# Finding the biaxial strain in the (001) plane that gives NiPtS2 (Pmmm) the wanted density

Using SevenNet-l3i5 in SevenNet, I search for the biaxial strain in the (001) plane at which the density of NiPtS2 (Pmmm) equals 7.441 g/cm³, within 0.030 g/cm³. I can only run the calculation at the following settings: -3, -1.5, 0, +1.5 and +3 %.

I begin at 0 %, which gives 7.557 g/cm³. My result is too high at this point. Since stretching a crystal usually lowers its density, the next setting should be +3 %. It gives 7.289 g/cm³. A linear estimate based on the last two runs gives about +1.3 %. Since +1.5 % is the nearest setting available, I run it and find 7.421 g/cm³. This is within the tolerance, so the search ends here.